Calculations with PBE in VASP 6.6.1 are used to determine the strain along [100] under uniaxial stress at which CaCoO2 (P4/mmm) attains a maximum atomic spin moment of 1.615 μB, to within 0.007 μB. The calculations, however, can be carried out only at the settings -2, -1, 0, +1 and +2 %, and the answer must therefore be sought among these values.

The search opens with a run at 0 %, which gives 1.717 μB. The result exceeds the target. With only one run it is not yet known which way the setting should change, so a second run follows at −2 %, and it yields 1.617 μB. This meets the target 1.615 μB within the tolerance, which concludes the search after two runs.